Among 11 crystals of space group P6_3/mmc, one with a maximum zone-centre phonon frequency without LO shift of 100 cm⁻¹ within 20 cm⁻¹ is sought. The calculations use r2SCAN in VASP, one candidate at a time.

Each candidate's volume per atom, taken from earlier calculations, appears in the following table.

| candidate | volume per atom (Å³) |
|---|---|
| Nb2GeC | 14.348 |
| Nb2PbC | 16.548 |
| BaMnO3 | 13.735 |
| Rh | 13.788 |
| GaAuO2 | 12.091 |
| Rb3Sb | 49.451 |
| YAl3 | 19.565 |
| Nb2AsC | 14.370 |
| PbTe | 43.089 |
| Nb2SnC | 15.893 |
| Ag | 17.341 |

Guiding the choice is a rule from earlier results for crystals of space group P6_3/mmc: as volume per atom rises, maximum zone-centre phonon frequency without LO shift mostly falls.

The search begins with Rh, which gives 245 cm⁻¹. Since the result is too high, YAl3 is chosen next for its larger volume per atom of 19.565 Å³, and it gives 342 cm⁻¹. Against the rule of thumb, YAl3 lands further from the target, which shows that volume per atom alone does not decide. The search continues. Since the result is above the target, PbTe is chosen next for its larger volume per atom of 43.089 Å³. Its result is 101 cm⁻¹. The search is complete after three runs, since this crystal meets the target.